This search goes through 17 crystals that contain sulfur looking for a formation energy of -0.7766 eV/atom (tolerance 0.0600 eV/atom). Each candidate is calculated on its own, using SevenNet-0 in SevenNet. For guidance, the mean atomic mass of each candidate, already known:

| candidate | mean atomic mass (u) |
|---|---|
| Zn3CdTe2S2 (Cmm2) | 78.48 |
| Hg4Se3S (P-43m) | 133.92 |
| Ge3Pb3Te5S (Pmmm) | 125.80 |
| Li2MgSnSe3S (Pc) | 53.23 |
| ScAgSO (I-4m2) | 50.22 |
| Pb4Te2SeS (Pmmm) | 149.38 |
| AlGa3Te2Se2S2 (P1) | 71.34 |
| NaInS (P4/mmm) | 56.62 |
| ZrHfS3O (Amm2) | 63.65 |
| Cd2TeS (P3m1) | 96.12 |
| Ca3SnS (Pm-3m) | 54.20 |
| In2CdS4 (spinel) | 67.18 |
| Ce2ZrS6 (P-3m1) | 62.65 |
| HgPb5Se2S4 (P-6m2) | 126.90 |
| Cd7Te4Se2S (Cm) | 106.23 |
| BeS (wurtzite) | 20.54 |
| Al3GaTe2Se2S2 (P1) | 62.79 |

Earlier results for crystals that contain sulfur show that those with a higher mean atomic mass mostly have a higher formation energy, which helps pick the next candidate.

1. First candidate: AlGa3Te2Se2S2, with a formation energy of -0.6394 eV/atom.
2. Since the value exceeds the target, the next candidate is Ce2ZrS6, whose mean atomic mass is lower at 62.65 u. Its result is -1.6402 eV/atom.
3. Going by a linear estimate, the target sits at a mean atomic mass of about 70.15 u. We ran In2CdS4 (67.18 u), the closest left, and got -0.5962 eV/atom.
4. The last result is above the target, so the search moves to a lower mean atomic mass. Al3GaTe2Se2S2, with 62.79 u, gives -0.7800 eV/atom.

Al3GaTe2Se2S2 does it, with -0.7800 eV/atom. That is four runs in total.